The task is to find, among 12 crystals that contain copper, a crystal whose maximum zone-centre phonon frequency without LO shift is 258 cm⁻¹, allowing a deviation of 2 cm⁻¹. We calculate the candidates one after another with MEAM in LAMMPS 22 Jul 2025. Before we begin, we collect the known values of mean atomic mass for all candidates in a table.

| candidate | mean atomic mass (u) |
|---|---|
| Cu5Pt (C2/m) | 85 |
| CoCu (WC type) | 61 |
| CoCu2 (C2/m) | 62 |
| CoCu (NiAs type) | 61 |
| CoCu2 (I4/mmm) | 62 |
| NiCu6 (C2/m) | 63 |
| CoCu (Pmm2) | 61 |
| CuAg (R-3m) | 86 |
| CoCu2 (P-3m1) | 62 |
| CoCu4 (C2/m) | 63 |
| Co2Cu (P-3m1) | 60 |
| Co7Cu (C2/m) | 60 |

To choose among the candidates, we can draw on earlier results for crystals that contain copper. In these, crystals with a higher mean atomic mass mostly have a lower maximum zone-centre phonon frequency without LO shift. To begin with, we calculate CuAg and find a maximum zone-centre phonon frequency without LO shift of 212 cm⁻¹. Because this is too low, the next run is for CoCu2 (I4/mmm), a crystal with a lower mean atomic mass (62 u). It yields 213 cm⁻¹. The result falls short of the target. Following the rule of thumb, we move to a lower mean atomic mass and calculate Co7Cu, whose mean atomic mass is 60 u. The result is 259 cm⁻¹. This is the crystal we were looking for, and the search ends here after three runs.